Picking one of the crystals of space group P3m1 that contain tellurium by its band gap

Using MS2 in GPAW, we calculate the band gap of 10 crystals of space group P3m1 that contain tellurium, one at a time, until we find one at 1.34 eV within 0.05 eV. The crystal structures had been relaxed beforehand with PBE.

The table below lists the mean atomic mass of each candidate, which is already known.

```
candidate,mean atomic mass (u)
Hg2TeSe,152
Zn2TeS,73
Zn5HgTe4Se2,100
Zn2TeSe,84
Cd2TeSe,108
MgZnCdTe3,97
Cd2TeO,92
Mg5HgTe4Se2,83
Mg3TeSeS,52
ZnCd3Te4,114
```

For crystals of space group P3m1 that contain tellurium, earlier results point to an opposite trend: a higher mean atomic mass mostly means a smaller band gap. That trend guides our choice.

The search opens with Hg2TeSe, whose calculated band gap is 0.00 eV. The value lies below the target, so we turn to Zn5HgTe4Se2, whose mean atomic mass of 100 u is lower. It comes out at 0.00 eV. We are too low, which points to a crystal with a lower mean atomic mass. With 52 u, Mg3TeSeS fits, and it gives 2.03 eV. Joining the last two results with a straight line points to a mean atomic mass of about 68 u. Among the remaining crystals, Zn2TeS is closest with 73 u. It yields 0.60 eV. So the search ends without a match. Going by the results so far and the rule that guided the search, the crystal we want should have a mean atomic mass between 52 u and 73 u, but none of the untried candidates falls in that range. The closest result was that of Mg3TeSeS, at 2.03 eV.